## Search for the biaxial strain in the (010) plane that gives Ti3GeO8 (Cmmm) the wanted in-plane stress

The aim is to find the biaxial strain in the (010) plane at which Ti3GeO8 (Cmmm) has an in-plane stress of 9.75 GPa (within 1.00 GPa), using rigid-ion Morse calculations carried out with LAMMPS 22 Jul 2025. Runs are restricted to -2.4, -1.2, +1.2 and +2.4 %.

A value of −7.13 GPa is obtained in the first run, at −1.2 %.
The value obtained so far is too low. Since more stretching needs more tensile stress, the next run uses +2.4 %, which gives 12.00 GPa.
As −1.2 % and +2.4 % give results on either side of the target, the search continues at +1.2 %, which lies between them. The value there is 6.35 GPa.
The settings +1.2 % and +2.4 % are neighbours among those available, and the target of 9.75 GPa lies between their results. Neither result is within the tolerance, however. The closer of the two is +2.4 %, with 12.00 GPa, and a straight line between the two results reaches 9.75 GPa at about +1.9 %.